Target: effective electron mass of 0.169 mₑ ± 0.020 mₑ among 11 crystals that contain silicon. Candidates are calculated one by one with LDA in CP2K. Geometry relaxation was done separately, with r2SCAN.

The table lists the band gap of each candidate, taken from earlier calculations.

```
candidate	band gap (eV)
Si4Ge5Sn (Cm)	0.306
ZrZn4SiGeSnN8 (P1)	1.919
ZrSi3GeSnN8 (R3m)	0.991
MgCu2SiSe4 (Pmn2_1)	0.688
Zn4SiGeSn2N8 (P1)	1.487
Si5GeN8 (I-4)	3.616
Ge2SiN4 (Cc)	2.770
SiGe5N8 (I-4)	2.389
ZrSi4GeN8 (I-4)	2.446
CdAg2SiS4 (I-42m)	0.706
SiGe3Sn2N8 (Pm)	1.541
```

Among crystals that contain silicon, a larger band gap has mostly gone with a larger effective electron mass in earlier results. The search uses this to pick candidates.

Starting with Si5GeN8: 0.639 mₑ.

Above target. Next is MgCu2SiSe4, with a smaller band gap of 0.688 eV: 0.107 mₑ.

A straight line through the last two results puts the target at a band gap of about 1.029 eV. Nearest remaining: ZrSi3GeSnN8 (0.991 eV), which gives 0.233 mₑ.

Linear estimate: target near band gap 0.837 eV. CdAg2SiS4, at 0.706 eV, is closest among those left and gives 0.157 mₑ.

This crystal meets the target within the tolerance. The search stops here.